**Search among films that contain oxygen for a target electron affinity**

Among 11 films that contain oxygen, one with an electron affinity of 6.580 eV (tolerance 0.200 eV) is sought. Candidates are calculated one by one using LDA in VASP 6.6.1. The crystal structures were relaxed with r2SCAN beforehand. The candidates and their band gaps, as obtained in earlier calculations, are listed here.

```
candidate	crystal structure	film	band gap (eV)
MgBi2O6(100)	P4_2/mnm	4.9 Å	0.758
TaAlO4(110)	I4_1md	6.9 Å	3.263
ThSiO4(110)	I4_1/amd	10.1 Å	4.121
LaCO(010)	C2/m	7.9 Å	2.713
Ba2MgSO6(110)	Fm-3m	11.0 Å	1.165
Y2HfO5(001)	Cmcm	16.1 Å	3.139
GaCuO2(11-20)	R-3m	8.9 Å	0.765
BaMgC2O6(11-20)	R-3m	10.1 Å	3.735
BSbO4(110)	I4_1/amd	6.7 Å	1.482
GeO2(001)	P4_12_12	10.8 Å	2.116
Ge2SnO6(001)	C2/c	10.6 Å	1.189
```

The choice of candidates follows a trend seen earlier for films that contain oxygen. Where the band gap is larger, the electron affinity is mostly smaller.

Starting with Ba2MgSO6(110), the calculated electron affinity is 4.093 eV. Since the result is below target, MgBi2O6(100) is chosen for its smaller band gap of 0.758 eV. It gives 7.298 eV. Fitting a straight line to the last two results gives a band gap near 0.849 eV. GaCuO2(11-20), with 0.765 eV, is closest among those left and returns 4.381 eV. Result of three runs: the target of 6.580 eV was not reached. According to the data collected and the rule used to choose candidates, the wanted crystal should have its band gap between 0.758 eV and 0.765 eV. No untried candidate lies in that interval. The nearest value was 7.298 eV, for MgBi2O6(100).